Our target is a minimum direct gap of 1.262 eV, within 0.200 eV, among 12 crystals of space group R-3m. Candidates are calculated one at a time with PBE+D3(BJ) in Quantum ESPRESSO. The geometries used throughout were relaxed beforehand with PBE, a different method from the one used for the properties.

The table below gives the mean atomic mass of each candidate, which is known beforehand.

```json
[
  {"candidate": "Mg3Zn2O5", "mean atomic mass (u)": 28},
  {"candidate": "K4ZnP2", "mean atomic mass (u)": 41},
  {"candidate": "K4BeP2", "mean atomic mass (u)": 32},
  {"candidate": "NaAlO2", "mean atomic mass (u)": 20},
  {"candidate": "BaHgO2", "mean atomic mass (u)": 92},
  {"candidate": "Li4AgCl5", "mean atomic mass (u)": 31},
  {"candidate": "MgSiN2", "mean atomic mass (u)": 20},
  {"candidate": "K4CdP2", "mean atomic mass (u)": 47},
  {"candidate": "AlAgO2", "mean atomic mass (u)": 42},
  {"candidate": "Li4AgI5", "mean atomic mass (u)": 77},
  {"candidate": "Si5GeN8", "mean atomic mass (u)": 23},
  {"candidate": "LiAlO2", "mean atomic mass (u)": 16}
]
```

For crystals of space group R-3m, earlier results indicate that the minimum direct gap is mostly smaller where the mean atomic mass is higher. We rely on this when choosing candidates.

Calculating K4ZnP2 first, we find a minimum direct gap of 1.015 eV. Since the value is too low, the next candidate should have a lower mean atomic mass. We chose K4BeP2, with 32 u, and found 1.170 eV. This is close enough to 1.262 eV to satisfy the tolerance, and we take this crystal as the result.